Finding the biaxial strain in the (001) plane that sets the volume per atom of Si5Sn2Pb (Cmm2)

The aim is to find the biaxial strain in the (001) plane at which Si5Sn2Pb (Cmm2) has a volume per atom of 25.260 Å³ within 0.060 Å³, using r2SCAN calculations in VASP 6.6.1. Runs are available only at -2, -1, 0, +1 and +2 %.

At 0 %, the starting point, the result is 25.576 Å³. The last result is too high. Given that stretching a crystal usually gives it more volume, the search continues with −2 %. The result there is 24.965 Å³. The last two results, joined by a straight line, point to about −1.0 %. We run the nearest available setting, −1 %, and obtain 25.272 Å³. This meets the target of 25.260 Å³ within the allowed deviation. No further runs are needed.